Searching crystals that contain indium for a chosen effective hole mass

Among 8 crystals that contain indium, one with an effective hole mass of 0.104 mₑ, within 0.020 mₑ, is wanted. The calculations are done with mBJ in VASP 6.6.1, candidate by candidate. The structures used here come from an earlier relaxation with PBE, not with the method of the present calculations.

The table below collects the band gap of the candidates, taken from earlier calculations.

```
candidate,structure,band gap (eV)
Li4AlGa2InO8,C2,4.82
YIn2N3,Immm,1.28
YScIn2N4,P-1,1.87
AlGaIn6N8,Cm,1.17
Y2Sc2AlInN6,C2,2.03
InAlN2,R3m,1.34
In4As3P,I-42m,0.59
Al2InBN4,Pm,2.88
```

Earlier results for crystals that contain indium show that those with a larger band gap mostly have a larger effective hole mass. We use this to guide the choice of the next candidate.

First, we calculate YIn2N3. The result is 0.539 mₑ. Since the result is above the target, we look for a smaller band gap. In4As3P, at 0.59 eV, gives 0.115 mₑ. This crystal is the one we were looking for, so the search ends after two runs.